The goal is a crystal with a maximum atomic spin moment of 1.857 μB, within 0.060 μB. The candidates are 11 crystals that contain boron. We compute them one after another with PBEsol in VASP 6.6.1.

Earlier calculations give the density of states near the Fermi level of each candidate, as listed below.

| candidate | DOS within 0.2 eV of the Fermi level (states/eV per atom) |
|---|---|
| Fe2PtRhB4 (Pm) | 0.57 |
| FeCoB2 (Imma) | 0.60 |
| Mn2GaB2 (Cmmm) | 0.61 |
| MnCoB2 (I-4m2) | 0.63 |
| NdBC (I4mm) | 2.33 |
| VPbB2O6 (R-3) | 0.47 |
| AlInFe4B4 (Cmmm) | 0.56 |
| FeNiB (Ima2) | 0.79 |
| FeCoPt2B2 (Fmm2) | 0.71 |
| MnCoB2 (P2_1/m) | 0.66 |
| AlGaFe4B4 (Cmmm) | 0.49 |

Among crystals that contain boron, those with a higher density of states near the Fermi level mostly have a larger maximum atomic spin moment, according to earlier results. The search uses this trend.

Our first candidate, FeCoB2, yields 1.193 μB. The value lies below the target, so we move to a higher density of states near the Fermi level. FeNiB has 0.79 states/eV per atom and gives 1.823 μB. This lies within the tolerance, so this crystal is the one looked for.